**Finding the biaxial strain in the (001) plane that gives GaInP2 (I-42d) a target band gap**

You vary the biaxial strain in the (001) plane for GaInP2 (I-42d) until its band gap comes to 0.74 eV within 0.02 eV. The calculations run in GPAW with PBEsol+D3. A separate PBEsol relaxation fixed the crystal structures before this step. Only the settings -3, -1.5, 0, +1.5 and +3 % are available for runs.

You start at 0 % and obtain 1.14 eV. That is too high, and one run does not show which way to go, so the second run uses +1.5 %. It gives 0.94 eV. From a linear estimate, the target lies at about +3.0 %. You run the nearest setting, +3 %, which gives 0.75 eV. This lies within the tolerance, so the search stops.